## Adjusting the strain along [100] under uniaxial stress to obtain a chosen volume per atom for Ni3Pt5Si6Ge2 (Pm)

The aim of this part is to find the strain along [100] under uniaxial stress at which the volume per atom of Ni3Pt5Si6Ge2 (Pm) reaches 14.625 Å³, to within 0.005 Å³, using PET-OMat-S calculations in UPET. Only the settings 0, +0.75, +1.5 and +2.25 % were available for the runs.

At 0 %, the first calculation gives 14.589 Å³.
Physics gives a clear hint here: stretching a crystal usually gives it more volume. With the value too low, the next setting to try was +0.75 %, and it produced 14.623 Å³.
Since this result lies within the tolerance, the search was complete after two runs.